This section records a search among 10 crystals of four elements for one with an effective electron mass of 0.33 mₑ, with a tolerance of 0.01 mₑ. Candidates are calculated one after another with LDA using SIESTA. Values of the band gap for all candidates, obtained in earlier calculations, are collected in the table below.

<table>
<tr><th>candidate</th><th>structure</th><th>band gap (eV)</th></tr>
<tr><td>GaInSeS</td><td>Cm</td><td>0.874</td></tr>
<tr><td>Mg2In2Te2S3</td><td>P-3m1</td><td>1.007</td></tr>
<tr><td>BeAlGaO4</td><td>P2_1/m</td><td>3.626</td></tr>
<tr><td>LiIn3P2Te2</td><td>P-4m2</td><td>0.760</td></tr>
<tr><td>Hf2Zn2GeO8</td><td>C2/m</td><td>2.694</td></tr>
<tr><td>AlGa4Sb2P3</td><td>Cm</td><td>0.527</td></tr>
<tr><td>Mg3TeSeS</td><td>P3m1</td><td>1.468</td></tr>
<tr><td>Li3Ag3BrCl5</td><td>P3m1</td><td>1.524</td></tr>
<tr><td>CaTaNO2</td><td>P4mm</td><td>1.116</td></tr>
<tr><td>Li2CuBr2Cl</td><td>P3m1</td><td>2.572</td></tr>
</table>

Among crystals of four elements, a larger band gap has mostly gone with a larger effective electron mass in earlier results, and the choice of candidates is guided by this.

The first candidate is Hf2Zn2GeO8, with an effective electron mass of 0.41 mₑ. The value is too high. A crystal with a smaller band gap is taken next, Li2CuBr2Cl (2.572 eV), and gives 0.34 mₑ. The crystal sought has therefore been found, after two runs.